Among 10 films with (11-20) faces that contain tellurium, I looked for one with an electron affinity of 4.247 eV (within 0.030 eV), calculating candidates one by one with PBEsol in VASP 6.6.1. Listed here is the band gap of each candidate, as obtained in earlier calculations.

| candidate | crystal structure | film | band gap (eV) |
|---|---|---|---|
| Li2In2TeS3(11-20) | – | 8 Å, Te at the surface | 1.896 |
| Zn3Cd2Te2S3(11-20) | R3m | 6.1 Å | 1.867 |
| Zn2TeSe(11-20) | R3m | 4.1 Å | 2.406 |
| CdHg4Te5(11-20) | R3m | 9.2 Å | 0.737 |
| Zn5TeSe2S2(11-20) | R3m | 6.0 Å | 2.086 |
| Hg2TeS(11-20) | P3m1 | 6.6 Å | 1.129 |
| CdHg2Te3(11-20) | P3m1 | 9.2 Å | 0.827 |
| GeSn4Te5(11-20) | R-3m | 4.4 Å | 0.548 |
| MgZnTe2(11-20) | P3m1 | 11.0 Å | 2.075 |
| Mg3HgTe3S(11-20) | P3m1 | 6.7 Å | 1.892 |

For films with (11-20) faces that contain tellurium, previous results indicate that the band gap and the electron affinity tend to move in opposite directions: where the band gap is larger, the electron affinity is mostly smaller. This informs the order of candidates.

The first candidate is CdHg2Te3(11-20), with a calculated electron affinity of 4.191 eV. Since the result is below the target, I chose a crystal with a smaller band gap, namely CdHg4Te5(11-20) (0.737 eV), which gave 4.240 eV. This crystal is therefore the one that was sought.